## How the mean nearest-neighbour distance of NaBr (rock salt) responds to pressure

The target is a mean nearest-neighbour distance of 2.8260 Å for NaBr (rock salt), with a tolerance of 0.0090 Å. The setting varied is the pressure. Each run uses PBE+D4 in CP2K. Runs were possible only at the settings 0, 2, 4 and 6 GPa.

The starting point is 6 GPa. It gives 2.8030 Å. The result so far is too low. It is known that pressure usually brings the atoms closer together. The next run therefore uses 2 GPa. It gives 2.9022 Å.

The runs at 2 GPa and 6 GPa lie on opposite sides of the target. The next setting, 4 GPa, lies between them. It yields 2.8468 Å. No setting meets the target of 2.8260 Å. The neighbouring settings 4 GPa and 6 GPa give results on either side of it, but neither lies within the tolerance. The closer of the two is 4 GPa, with 2.8468 Å. A straight line between the two results reaches the target at about 4.9 GPa.